Which of 15 crystals that contain carbon has an elastic constant C11 of 290 GPa, within 20 GPa? The elastic constant C11 is calculated for one candidate at a time, with PET-OMat-S in UPET 0.3.1.

For each candidate, the volume per atom is already available from earlier calculations.

| candidate | volume per atom (Å³) |
|---|---|
| Si6Ge7Sn2C (P3m1) | 22.175 |
| Cr4AlSnC2 (P-6m2) | 12.031 |
| Ge2Sn3C9 (R3m) | 12.145 |
| YNbCS (R3m) | 15.952 |
| Ti4CS (I-4m2) | 15.370 |
| SiGe2Sn3C2 (P3m1) | 20.561 |
| Ta2NbC3 (I4/mmm) | 11.299 |
| Co6GeSnC2 (P4/mmm) | 10.896 |
| HfWCN (P3m1) | 11.300 |
| Hf8Al4CN3 (P-3m1) | 16.055 |
| ZrTaCN (P4/mmm) | 11.678 |
| Fe3HgC (Pm-3m) | 11.842 |
| Si4SnC5 (I-4m2) | 11.515 |
| HfSi3C4 (P3m1) | 11.879 |
| ZrVSiC (R3m) | 13.897 |

The choice here is guided by earlier results for crystals that contain carbon: a larger volume per atom mostly comes with a lower elastic constant C11.

1. First in line is ZrTaCN, with a calculated value of 490 GPa.
2. Too high. A larger volume per atom should help, so Hf8Al4CN3 (16.055 Å³) comes next and yields 269 GPa.
3. A linear estimate based on the last two results points to a volume per atom of about 15.639 Å³, and Ti4CS, the nearest remaining candidate at 15.370 Å³, yields 292 GPa.

With this result, the search has found its crystal after three runs.